### Search over biaxial strain in the (001) plane for a chosen maximum atomic spin moment of MnAlGe (P4/nmm)

The maximum atomic spin moment of MnAlGe (P4/nmm) depends on the biaxial strain in the (001) plane. The aim is a value of 1.854 μB, within 0.005 μB. The runs use PBEsol in VASP. Calculations are available only at -2.25, -1.5, -0.75 and 0 %.

Run 1 is at 0 % and gives 1.794 μB.

A value that is too low came from the first run. That run used a setting at the end of the range. The remaining candidates all lie on one side. −1.5 % comes next. The result is 1.855 μB.

The result matches the target of 1.854 μB within the tolerance. No further run is needed.